### Searching over the strain along [0001] under uniaxial stress for a wanted density in Co3NiSi4 (R3)

At which strain along [0001] under uniaxial stress does the density of Co3NiSi4 (R3) reach 6.843 g/cm³, within 0.007 g/cm³? Calculations with LDA in VASP should answer this. The choice is limited to -1.2, 0, +1.2 and +2.4 %. Settings in between can't be run.

At 0 %, the result is 6.895 g/cm³. The value so far is too high. Since stretching a crystal usually lowers its density, the next setting to try is +1.2 %. It gives 6.857 g/cm³. The direction is right but the step was too short. Going further, to +2.4 %, gives 6.821 g/cm³. This search comes up empty. The results for +1.2 % and +2.4 %, which are next to each other, bracket 6.843 g/cm³, but neither is within the tolerance. +1.2 % gets closest, at 6.857 g/cm³. A straight line between them crosses the target at roughly +1.7 %.

The table below lists every run so far, earliest first.

| strain (%) | density (g/cm³) |
|---|---|
| 0 | 6.895 |
| 1.2 | 6.857 |
| 2.4 | 6.821 |